Screening crystals of space group Pmmm by net spin moment per atom

Out of 10 crystals of space group Pmmm, we look for one with a net spin moment per atom of 1.082 μB, within 0.010 μB, and compute the net spin moment per atom one candidate at a time with optB88-vdW in VASP 6.6.1. The geometry comes from another method: we relax each crystal structure with PBEsol before computing anything else. Earlier calculations tell us the density of states near the Fermi level of all the candidates. Let us write them down.

```
candidate    DOS within 0.2 eV of the Fermi level (states/eV per atom)
Fe2CoNi4Pt                                                        0.68
MnFe2Ni2Pt3                                                       0.91
Fe2CoNi4Pd                                                        0.68
MnCoNiPt                                                          1.09
CoNiCuPt                                                          1.34
FeCoNiPt                                                          0.68
MnFe2CoNi4                                                        0.91
Mn3Co3Ni2N2                                                       0.95
Fe2CoNi2Pt3                                                       0.68
Fe2Ni2PdPt3                                                       0.94
```

Here the density of states near the Fermi level helps us. For crystals of space group Pmmm, earlier results show that a higher density of states near the Fermi level mostly means a smaller net spin moment per atom, so we pick candidates accordingly.

We try MnFe2CoNi4 first and find 1.565 μB.

That lands too high. We choose CoNiCuPt, which has a higher density of states near the Fermi level of 1.34 states/eV per atom, and get 0.654 μB.

A straight line through the last two results aims at a density of states near the Fermi level near 1.14 states/eV per atom. So we run MnCoNiPt, whose density of states near the Fermi level of 1.09 states/eV per atom is the closest left, and get 1.087 μB.

That is the one we want, so we stop the search after three runs.